Among 11 crystals of space group P3m1 that contain phosphorus, a crystal with a maximum zone-centre phonon frequency without LO shift of 695 cm⁻¹ is sought, within a tolerance of 10 cm⁻¹. Each candidate is calculated in turn, with PBEsol in the unnamed plane-wave code.

Earlier calculations provide the bulk modulus for every candidate, as given in the following table.

<table>
<tr><th>candidate</th><th>bulk modulus (GPa)</th></tr>
<tr><td>Al3PN2</td><td>128.3</td></tr>
<tr><td>Ga6Sb3As2P</td><td>60.1</td></tr>
<tr><td>Al6Sb2AsP3</td><td>70.0</td></tr>
<tr><td>B4PN3</td><td>259.9</td></tr>
<tr><td>Al6AsP5</td><td>84.3</td></tr>
<tr><td>AlIn5As3P3</td><td>63.5</td></tr>
<tr><td>InB2SbP2</td><td>90.3</td></tr>
<tr><td>Al2Ga4Sb3P3</td><td>62.8</td></tr>
<tr><td>In6Sb2AsP3</td><td>54.2</td></tr>
<tr><td>AlGa5SbP5</td><td>75.6</td></tr>
<tr><td>Ga6Sb2AsP3</td><td>67.1</td></tr>
</table>

In earlier work on crystals of space group P3m1 that contain phosphorus, crystals with a higher bulk modulus have mostly shown a higher maximum zone-centre phonon frequency without LO shift. The next candidate is chosen with this in mind.

First, Al2Ga4Sb3P3 was calculated, giving 423 cm⁻¹.

The result falls short of the target. The next candidate is therefore Al3PN2, whose bulk modulus is higher at 128.3 GPa. Its result was 691 cm⁻¹.

This identifies the crystal in question, and no further candidates were examined.